### Crystals with the wurtzite structure screened for a target minimum direct gap

A crystal with a minimum direct gap of 0.9 eV (tolerance 0.2 eV) is sought among 13 crystals with the wurtzite structure. Each candidate is calculated in turn, using PBE in FLEUR MaX-R8.1. Geometries: relaxed earlier with PBEsol.

Already available for all candidates is the mean atomic mass:

| candidate | mean atomic mass (u) |
|---|---|
| InP | 73 |
| AgH | 54 |
| BP | 21 |
| AgCl | 72 |
| ZnS | 49 |
| SiC | 20 |
| BeS | 21 |
| CdS | 72 |
| GaP | 50 |
| GaN | 42 |
| BeSe | 44 |
| BN | 12 |
| AgI | 117 |

Previous results show that, for crystals with the wurtzite structure, the mean atomic masses and minimum direct gaps mostly move in opposite directions: a higher mean atomic mass goes with a smaller minimum direct gap. The choice was made accordingly.

The first candidate is GaN. Its minimum direct gap comes out as 1.9 eV. To bring the value down, AgH is calculated (mean atomic mass 54 u, higher): 2.1 eV. Departure from the rule of thumb at AgH: the result moved away from the target. More than the mean atomic mass is involved. The search is continued. Since the result is too high, AgCl follows, its mean atomic mass being higher at 72 u. It gives 1.2 eV. From a straight line through the latest two points, a mean atomic mass of about 78 u is expected. InP (73 u) is calculated next: 0.8 eV. The crystal sought is therefore this one. No further candidates were examined.